Which of the crystals that contain niobium has the wanted density of states near the Fermi level

Problem: which of 13 crystals that contain niobium has a density of states near the Fermi level of 0.64 states/eV per atom, within 0.02 states/eV per atom? I calculate the density of states near the Fermi level with PBEsol in FLEUR, one candidate at a time. The structures used here had already been relaxed with r2SCAN.

For every candidate the mean atomic mass is known beforehand:

| candidate | structure | mean atomic mass (u) |
|---|---|---|
| Nb2Pd | P4/nmm | 97.4 |
| NbMo3N4 | P2/m | 54.6 |
| Nb2InC | P6_3/mmc | 78.2 |
| Hf2NbCN2 | Imm2 | 81.7 |
| TiNbAl2Ru4 | R-3m | 74.9 |
| Nb3Al2Mo3 | R32 | 77.6 |
| HfTi3NbN5 | I4mm | 48.5 |
| Ta2Nb3N5 | C2/m | 71.1 |
| TaNb3N4 | R-3m | 64.5 |
| Sr2NbWO6 | P4/m | 54.8 |
| TiNbC2 | P4/mmm | 41.2 |
| Nb2CN | Pmmn | 53.0 |
| Ta2NbP3 | P-3m1 | 91.3 |

I choose using a trend from earlier results for crystals that contain niobium: where the mean atomic mass is higher, the density of states near the Fermi level is mostly higher as well.

For Ta2Nb3N5, my first candidate, I obtain 0.40 states/eV per atom. To bring the value up I need a higher mean atomic mass, so I calculate Ta2NbP3 (91.3 u) and find 0.63 states/eV per atom. That matches the target of 0.64 states/eV per atom within the tolerance, so I stop here.